### Finding the strain along [001] under uniaxial stress that gives CrPdSeO (Cm) a target mean nearest-neighbour distance

We want the mean nearest-neighbour distance of CrPdSeO (Cm) to come to 2.0566 Å, give or take 0.0007 Å, and we look for the strain along [001] under uniaxial stress that does this. Each run is an LDA calculation in Quantum ESPRESSO. Keep in mind that runs are possible only at -0.8, 0, +0.8 and +1.6 %.

The starting run at 0 % comes out at 2.0612 Å. The current value is too high, and since stretching a crystal usually moves its atoms apart, we choose −0.8 % for the next run. It yields 2.0564 Å. This is close enough to 2.0566 Å, so the search is complete after two runs.